**Finding the pressure that gives MgZn2SnO4 (C2/m) a chosen lattice parameter b**

Calculations with PBE in GPAW 26.7.0 are used to find the pressure at which MgZn2SnO4 (C2/m) has a lattice parameter b of 3.0805 Å, to within 0.0030 Å. The choice is limited to 0, 4, 8 and 12 GPa, because runs were possible only at these settings.

The first run, at 4 GPa, gives 3.0585 Å.

Up to this point the value was too low. It is known that pressure usually shortens the lattice parameters, so the search moved to 0 GPa and obtained 3.0817 Å.

This is within the tolerance, so the search ended after two runs.

An interpolation between the runs gives about 0.21 GPa as the setting for exactly 3.0805 Å.